For Sb2Se3 (Pnma), the task is to find the strain along [010] under uniaxial stress at which the volume per atom comes to 25.965 Å³, give or take 0.010 Å³. The runs were done with LDA in CP2K 2026.2. Since the calculations can only be done at -3, -2, -1 and 0 %, the question really comes down to which of these settings gets closest.

I started at 0 %, which gives 26.135 Å³.

The current result is too high, and stretching a crystal usually gives it more volume. Putting those two together, the next setting to try was -2 %. It gave 25.969 Å³.

This result is within the tolerance, which ends the search.